We determine the biaxial strain in the (110) plane at which the density of Ga2Pt (antifluorite) reaches 10.86 g/cm³, within 0.01 g/cm³, using LDA calculations in VASP 6.6.1. Calculations are available only at -2, -1, 0, +1 and +2 %.

The first run, at 0 %, gives 10.93 g/cm³.

It is known that stretching a crystal usually lowers its density. As the result was too high, the search moved to +1 % and obtained 10.89 g/cm³.

A straight line through the two most recent points meets the target near +1.8 %. The run at +2 %, the nearest possible setting, yields 10.86 g/cm³.

With this, the search for 10.86 g/cm³ is complete after three runs.